The question considered here is which thickness of a hydrogen-capped film with (110) faces gives SiC (zinc blende) an electron affinity of 2.31 eV, to within 0.03 eV. It is answered with r2SCAN calculations carried out in GPAW. The set of settings at which calculations were possible is limited to 4.6, 6.2, 7.7 and 9.2 Å.

The search begins at 7.7 Å, where the value obtained is 2.82 eV. The result exceeds the target, but one run alone does not show which way to move. A second run at 9.2 Å gives 2.83 eV. This step proved to be in the wrong direction, and the next calculation is made on the other side, at 6.2 Å. The value obtained is 2.45 eV. Although the previous step brought the value closer to the target, it did not go far enough. The next run is made further on, at 4.6 Å, and yields 2.30 eV. This value meets the target of 2.31 eV within the tolerance, so no further runs are required.